A target maximum gap near the Fermi level among boron-doped crystals

Among 9 boron-doped crystals, we look for one with a maximum gap near the Fermi level of 1.1 eV, to within 0.2 eV. Each candidate is calculated in turn, with r2SCAN in the unnamed code. We start from known values. Earlier calculations give the following distances to the site's neighbours:

| candidate | crystal structure | defect | mean distance to neighbours (Å) |
|---|---|---|---|
| SiO2 | P3_221 | B-doped, cell of 27 atoms | 1.462 |
| MgZnCd2S4 | P3m1 | B-doped, cell of 32 atoms | 1.971 |
| MgZnSiO4 | Imma | B-doped, cell of 56 atoms | 1.853 |
| SiSn | R3m | B-doped, cell of 30 atoms | 2.321 |
| CaZnC2O6 | R-3 | B-doped, cell of 40 atoms | 1.361 |
| InP | zinc blende | B-doped, cell of 32 atoms | 2.072 |
| InCuSiSe4 | I-4 | B-doped, cell of 35 atoms | 2.078 |
| ZnGa2O4 | spinel | B-doped, cell of 56 atoms | 1.574 |
| CO2 | P3_121 | B-doped, cell of 54 atoms | 1.454 |

The choice is guided by earlier results for boron-doped crystals, in which those with a larger distance to the site's neighbours mostly have a smaller maximum gap near the Fermi level.

1. The first candidate is B-doped SiSn, and its maximum gap near the Fermi level comes out as 0.7 eV.
2. Too low, so we move to a smaller distance to the site's neighbours and try B-doped InP (2.072 Å), which gives 1.1 eV.

This crystal meets the target, and we stop after two runs.